This search goes through 10 crystals that contain germanium to find one with a minimum direct gap of 4.030 eV, within 0.100 eV. The minimum direct gap is calculated with RPBE in VASP 6.6.1, one candidate at a time. One detail to keep in mind is that the crystal structures were relaxed with r2SCAN before these calculations were made. Before starting, here is the mean atomic mass of each candidate, which is already known.

```
candidate        mean atomic mass (u)
GeO2 (Pccn)                        35
SiGe (wurtzite)                    50
Mg2HfGeO6 (R3)                     40
Mg2GeSnO6 (R3)                     34
GeO2 (P6_222)                      35
Mg2SiGeO6 (R3)                     25
GeO2 (P3_221)                      35
Ge3Sn3N8 (C2)                      49
GeSnO4 (I-4m2)                     43
Mg2TiGeO6 (R3)                     27
```

Among crystals that contain germanium, those with a higher mean atomic mass have mostly shown a smaller minimum direct gap in earlier results. That rule guides the choice here.

First on the list is Mg2GeSnO6, which gives a minimum direct gap of 2.854 eV.

Because the result is too low, we choose Mg2TiGeO6, whose mean atomic mass of 27 u is lower. Its result is 3.143 eV.

This is too low, so a crystal with a lower mean atomic mass is taken next: Mg2SiGeO6, with 25 u. It gives 4.017 eV.

This is the crystal we were looking for, so the search is finished.